Among 12 crystals that contain lithium, the aim is to find one whose maximum zone-centre phonon frequency without LO shift is 349.26 cm⁻¹, within 10.00 cm⁻¹. Each candidate is calculated in turn with PBEsol using SIESTA 5.4.2.

The mean atomic mass of each candidate is already known and is listed below:

| candidate | structure | mean atomic mass (u) |
|---|---|---|
| Li3Ge | Fm-3m | 23 |
| LiPd | WC type | 57 |
| BaLi2Ta2O7 | I4/mmm | 52 |
| Li2PdSe2 | Immm | 56 |
| LiAlPbP2 | Pmmm | 61 |
| LiIn2Pt | Heusler | 108 |
| Li2MgSn | Heusler | 39 |
| LiNbO2 | P6_3/mmc | 33 |
| LiAg2 | P-3m1 | 74 |
| LiIn2Rh | Heusler | 85 |
| Li6ZnCd | R-3m | 27 |
| Li3P | P6_3/mmc | 13 |

The choice is guided by a trend seen in earlier results for crystals that contain lithium: those with a higher mean atomic mass mostly show a lower maximum zone-centre phonon frequency without LO shift.

The first candidate is BaLi2Ta2O7, with a maximum zone-centre phonon frequency without LO shift of 785.75 cm⁻¹. Too high, so LiIn2Pt is tried next, with a higher mean atomic mass of 108 u. Its result is 325.21 cm⁻¹. Since the value is too low, the search turns to a lower mean atomic mass, choosing LiIn2Rh (85 u). It gives 351.03 cm⁻¹. This crystal is the one that was looked for, so the search ends after three runs.